At which biaxial strain in the (111) plane does the mean nearest-neighbour distance of ScGa3 (Cu3Au type) reach 2.797 Å, within 0.003 Å? Calculations with PET-OMAD-S in UPET answer this. Calculations can be done at -2.25, -1.5, -0.75 and 0 % and at no other setting.

The first value, obtained at 0 %, is 2.860 Å. It is known that stretching a crystal usually moves its atoms apart. With the current value too high, the search continues at −0.75 %, which yields 2.839 Å. The last two runs, joined by a straight line, point to about −2.25 %. At −2.25 %, the nearest setting available, the result is 2.796 Å. This is within the tolerance, and the search ends.